Target: a density of 6.57 g/cm³ for Ba2ZrSnO6 (P4/mmm), within 0.01 g/cm³. The strain along [001] under uniaxial stress is varied. Runs use rigid-ion Morse in LAMMPS 22 Jul 2025. Runs are available only at -1.5, 0, +1.5 and +3 %.

At −1.5 %, the first run gives 6.74 g/cm³. So far the value is too high. The search moves to +1.5 % because stretching a crystal usually lowers its density. Result: 6.63 g/cm³. A linear estimate from the last two runs puts the target at about +3.1 %. The next run is at +3 %, the nearest setting. Result: 6.57 g/cm³. This is within the tolerance. The search ends.

The runs above are collected in the following table, oldest first.

```json
[
  {"strain (%)": -1.5, "density (g/cm³)": 6.74},
  {"strain (%)": 1.5, "density (g/cm³)": 6.63},
  {"strain (%)": 3, "density (g/cm³)": 6.57}
]
```